## Search over pressure for a given mean nearest-neighbour distance of SrCaNbFeO6 (F-43m)

This section determines, by PET-OMat-S calculations in UPET 0.3.1, the pressure that brings the mean nearest-neighbour distance of SrCaNbFeO6 (F-43m) to 2.06 Å with a tolerance of 0.01 Å. The set of permitted settings is limited to 0, 5, 10 and 20 GPa, and any run must use one of these.

The first run, at 0 GPa, gives 2.12 Å.

It is known that pressure usually brings the atoms closer together. With the present value too high, the search therefore moves to 10 GPa, which returns 2.06 Å. The result is within tolerance, which concludes the search.